Which of 15 crystals of space group P3m1 that contain sulfur has a band gap of 1.208 eV, within 0.080 eV? The band gap is calculated for one candidate at a time with PBE in FLEUR. Structure relaxation had been done beforehand with PBEsol.

The mean atomic mass of each candidate is known in advance and given below.

```
candidate  mean atomic mass (u)
Pb3TeSeS                 143.37
Cd2SeS                    83.96
LiInS2                    46.47
BePb2SeS2                 94.42
Hg2TeS                   140.21
Zn2SeS                    60.45
Zn2CdSe2S                 72.20
LuCuS2                    75.66
Zn3BeS4                   41.67
SnPbSeS                  109.24
HgPb2SeS2                126.35
CrCdTeS                   81.02
MgCdS2                    50.21
Hg2SeS                   128.05
CdHgSeS                  106.01
```

Earlier results for crystals of space group P3m1 that contain sulfur show that those with a higher mean atomic mass mostly have a smaller band gap. This guides the choice. The search starts with CdHgSeS, which yields 0.000 eV. The result lies below the target. A crystal with a lower mean atomic mass comes next, Zn2SeS (60.45 u), and gives 1.585 eV. By a linear estimate, the target corresponds to a mean atomic mass of about 71.29 u. The next candidate is Zn2CdSe2S, nearest at 72.20 u, which gives 1.232 eV. The result meets the target, so this crystal ends the search.